The task is to find the volume per atom at which GaN (zinc blende) has a pressure of 3.7 GPa, within 0.7 GPa. The runs use RPBE in VASP. The setting must be one of 11.673, 11.902, 12.03, 12.039 and 12.131 Å³, as no other runs are possible.

A first calculation at 12.03 Å³ yields 0.1 GPa. Known from physics: a smaller volume means a higher pressure. With the current value too low, the search moves to 11.673 Å³ and obtains 5.2 GPa.

With the target between the results at 11.673 Å³ and 12.03 Å³, a setting in between, 11.902 Å³, gives 1.8 GPa. Final answer: none of the settings works. The results for 11.673 Å³ and 11.902 Å³, two neighbouring settings, bracket the target of 3.7 GPa, but both lie outside the tolerance. The best is 11.673 Å³, with 5.2 GPa. Linear interpolation reaches the target at roughly 11.774 Å³.